Determination of the pressure that gives YCoIr4 (Cmmm) the required lattice parameter b

This section describes a search for the pressure that brings the lattice parameter b of YCoIr4 (Cmmm) to 8.7066 Å, within 0.0090 Å. All runs use PET-OMat-S in UPET 0.3.1. The set of admissible settings is restricted to 0, 2.5, 5 and 10 GPa.

The search begins at 0 GPa, where the result is 8.7719 Å. At this stage the result is too high. It is known that pressure usually shortens the lattice parameters. The search therefore moves to 5 GPa, where the calculated value is 8.6783 Å.

From the last two points, a linear estimate puts the target at roughly 3.5 GPa. Using 2.5 GPa, the nearest available setting, the calculation gives 8.7237 Å. The target of 8.7066 Å lies between the results for 2.5 GPa and 5 GPa, which are neighbouring settings, but neither result is within the tolerance. The closer of the two is 2.5 GPa, with 8.7237 Å. Linear interpolation between the two results places the target at about 3.4 GPa.